### Looking for the biaxial strain in the (001) plane that gives Ga2In3As2P3 (Imm2) the wanted volume per atom

Task: tune the biaxial strain in the (001) plane until Ga2In3As2P3 (Imm2) has a volume per atom of 25.57 Å³, within 0.02 Å³. All runs are SevenNet-l3i5 in SevenNet. The available settings are limited to -0.5, 0, +0.5 and +1 %, and the answer must be sought among these.

Starting point 0 %, result 25.29 Å³. The value so far is too low. Since stretching a crystal usually gives it more volume, the next run uses +0.5 %, which gives 25.42 Å³.

A straight line through the last two runs hits the target at about +1.08 %. The nearest available setting is +1 %, which gives 25.56 Å³. +1 % does it, with 25.56 Å³. That is three runs in total.